There are 10 films that contain silicon to choose from. The aim is an ionisation energy of 8.09 eV, within 0.10 eV. Candidates are calculated one after the other with PBE in Quantum ESPRESSO. The table below gives the mean nearest-neighbour distance for each candidate. These values come from earlier calculations.

| candidate | crystal structure | film | mean nearest-neighbour distance (Å) |
|---|---|---|---|
| TiSiO4(110) | I4_1md | 8.8 Å | 1.764 |
| CaAl2Si2(11-20) | P-3m1 | 4.2 Å | 2.574 |
| MgSiO3(100) | C2/m | 10.4 Å | 1.785 |
| SnSiO4(100) | Pmn2_1 | 7.5 Å | 1.837 |
| SiO2(010) | Pna2_1 | 14.3 Å | 1.608 |
| SiPb(11-20) | wurtzite | 4.4 Å | 2.672 |
| SiGeN2O(100) | P2_1 | 4.8 Å | 1.663 |
| CdSiO3(100) | C2/m | 20.2 Å | 1.760 |
| Si5Ge2C(100) | I-4 | 13.2 Å | 2.126 |
| TiSiC2(10-10) | P6_3mc | 8.4 Å | 1.905 |

We use a rule from earlier results for films that contain silicon. In these crystals, the ionisation energy mostly falls as the mean nearest-neighbour distance rises. So a larger mean nearest-neighbour distance points to a lower ionisation energy.

1. The first crystal tried is Si5Ge2C(100). The result is 4.85 eV.
2. This result is too low. A crystal with a smaller mean nearest-neighbour distance is tried next. That is SiO2(010), with a mean nearest-neighbour distance of 1.608 Å. It gives 8.06 eV.

This is within the tolerance of the target. This crystal is the one we were looking for.